**Finding the strain along [0001] under uniaxial stress that gives TaNbN2 (P-6m2) a chosen mean nearest-neighbour distance**

The task is to find the strain along [0001] under uniaxial stress at which the mean nearest-neighbour distance of TaNbN2 (P-6m2) reaches 2.206 Å, within 0.001 Å. We answer this with PET-OMAD-S calculations in UPET. Only the settings -2, -1, 0, +1 and +2 % can be used for runs.

A first run at +1 % yields 2.218 Å. So far the result is too high, and stretching a crystal usually moves its atoms apart. The search therefore moves to 0 %, on the side that corrects this, and obtains 2.211 Å. A linear estimate based on the last two runs points to about -0.7 %. At -1 %, the closest setting available, we obtain 2.206 Å. The result is within the tolerance, which ends the search.